At which share of As replaced by P does the mean nearest-neighbour distance of GaInAs2 (Amm2) reach 2.545 Å, within 0.005 Å? Calculations with PBE in the unnamed code answer this. Runs are possible only at 0, 12.5, 62.5, 87.5 and 100 %.

A first calculation at 62.5 % yields 2.470 Å. This is below the target. To learn which way to go, a second run is made at 87.5 %. It gives 2.447 Å.

The step went the wrong way. Next is 0 %, on the opposite side. It gives 2.543 Å. This is within the tolerance. The search ends.